Searching among crystals of space group R3m for a set value of density

We look for a crystal among 12 crystals of space group R3m whose density is 4.95 g/cm³, to within 0.10 g/cm³. Each candidate is calculated in turn, using PBE in VASP 6.6.1. Below, the candidates are listed with their known mean atomic mass.

| candidate | mean atomic mass (u) |
|---|---|
| KNaNb2O6 | 34.4 |
| Ga5As3P2 | 63.5 |
| Zr3Sn2Pb5O15 | 71.5 |
| LiAgIBr | 80.4 |
| HgPb4Te4Se | 161.9 |
| CoNiPt2Si8 | 61.0 |
| Al4P3N | 26.9 |
| GaIn3Sb2As2 | 100.9 |
| Ga3InBi3P | 122.7 |
| Fe2PBr | 55.6 |
| Mg3Cd4O7 | 45.3 |
| LaSc2In2N5 | 52.8 |

Within crystals of space group R3m, the mean atomic masses and densities from earlier results mostly rise together. A higher mean atomic mass thus points to a higher density. This guides which candidate is tried next.

1. The first candidate is Zr3Sn2Pb5O15. Its density comes out as 8.03 g/cm³.
2. The target is lower than this result. A candidate with a lower mean atomic mass is therefore chosen. Al4P3N, at 26.9 u, gives 2.46 g/cm³.
3. From a linear estimate through the last two points, the target lies at a mean atomic mass of about 46.8 u. Mg3Cd4O7, at 45.3 u, comes closest and returns 5.04 g/cm³.

The tolerance is met by this crystal. The search took three runs in total.